## Finding the pressure at which Zr2SN2 (P-3m1) reaches a target basal-plane lattice thermal conductivity at 300 K

We want a basal-plane lattice thermal conductivity at 300 K of 22.20 W/(m K) for Zr2SN2 (P-3m1), within 0.30 W/(m K). The setting to change is the pressure. All runs are PBEsol calculations in VASP 6.6.1. We can only run the calculation at 0, 2, 4 and 8 GPa. No other settings are available.

We start at 0 GPa. The result is 18.65 W/(m K).

We started at an extreme setting. The value there is too low. This leaves settings on one side only. Next comes 4 GPa, with a result of 22.15 W/(m K). That is within the tolerance, so the search stops here.